Worked example: the pressure at which Ba2Sc4ZrHfO12 (Pm) reaches a given mean nearest-neighbour distance

At what pressure does the mean nearest-neighbour distance of Ba2Sc4ZrHfO12 (Pm) reach 2.1111 Å, to within 0.0030 Å? We answer this with calculations using PBEsol in VASP. Only the settings 0, 4, 8 and 16 GPa can be computed. Intermediate values are not available.

We begin at 0 GPa and obtain 2.1268 Å. It is known that pressure usually brings the atoms closer together. With the present result too high, that points us towards 4 GPa, and the calculation there gives 2.1116 Å. This is within the tolerance, so the search stops here.